**Pressure required for a given change in volume per atom of HfTi2GeO8 (P422)**

At which pressure does the change in volume per atom of HfTi2GeO8 (P422) equal -7.95 %, within 0.30 %? PBE calculations in VASP are used to answer this. Runs are available at 5, 10, 15 and 20 GPa and at no intermediate or further settings.

The first run, at 5 GPa, gives -2.35 %.

With the first run at the edge of the range giving too high a value, the search could only move in one direction. 10 GPa was therefore used next and gave -4.42 %.

A linear estimate from the last two results gives about 18.5 GPa. The closest setting that can be used is 20 GPa, and it gives -7.94 %.

Since this is close enough to -7.95 %, the search is complete.